Take TiAlMoC (P-3m1). We change its biaxial strain in the (0001) plane until the volume per atom is 13.645 Å³, within 0.030 Å³. The calculations are PBEsol, done in the unnamed plane-wave code. Nothing between the listed points is computed. The available settings are 0, +1, +2 and +3 %.

First try: +3 %. That gives 13.816 Å³.
Right now we are too high. From physics, stretching a crystal usually gives it more volume. So the next run should use +1 %. That run gives 13.459 Å³.
Draw a straight line through the last two runs. It hits the target at about +2.0 %. The nearest setting we can use is +2 %, and it gives 13.637 Å³.
That is close enough to the target. The search took three runs.